### Finding the biaxial strain in the (111) plane at which LiCl (rock salt) reaches a target density

Which biaxial strain in the (111) plane gives LiCl (rock salt) a density of 2.170 g/cm³, allowing 0.005 g/cm³? The answer comes from calculations with PBEsol, run in VASP 6.6.1. Runs can only be done at 0, +1, +2 and +3 %. Nothing in between is available.

At +2 %, the first calculation yields 2.111 g/cm³. We know that stretching a crystal usually lowers its density. With the value so far too low, the next setting to try is 0 %. It gives 2.172 g/cm³. This lies within the tolerance, and the search ends. An exact value of 2.170 g/cm³ would lie at about +0.07 %, by interpolation between runs.